## Biaxial strain in the (0001) plane as a handle on the strain normal to the plane of WMo2 (CdI2 type)

In this exercise, the biaxial strain in the (0001) plane is varied until the strain normal to the plane of WMo2 (CdI2 type) lies within 0.10 % of −0.97 %. The strain normal to the plane is calculated with PBEsol in VASP. You may choose from -1, -0.5, +0.5 and +1 %, and no other settings are possible.

The search begins at −1 %, which gives 1.00 %. So far the result is too high, and it is known that a crystal that is stretched in a plane usually gets thinner across it. The search therefore continues with −0.5 % and obtains 0.50 %. The last two runs, joined by a straight line, point to about +0.97 %. At +1 %, the nearest setting available, the result is −0.92 %. The target of −0.97 % is now met within the tolerance, and the search is complete.

To summarise, the next table shows all of these runs in the order they were performed.

| strain (%) | normal strain (%) |
|---|---|
| −1 | 1.00 |
| −0.5 | 0.50 |
| 1 | −0.92 |